The aim was to find the strain along [11-20] under uniaxial stress at which the mean nearest-neighbour distance of BN (wurtzite) reached 1.5474 Å, within 0.0009 Å. This was determined by calculations with GFN1-xTB in tblite. Runs were possible only at the following settings: -2.4, -1.6, -0.8 and 0 %.

The first run, at 0 %, gave 1.5645 Å. The current value was too high, and because stretching a crystal usually moves its atoms apart, the search turned to the side this implied. At −1.6 % the result was 1.5528 Å. A linear estimate put the target at approximately −2.34 %. The closest setting that could be used was −2.4 %, where the result was 1.5473 Å. As this was within the tolerance, the search stopped at that point.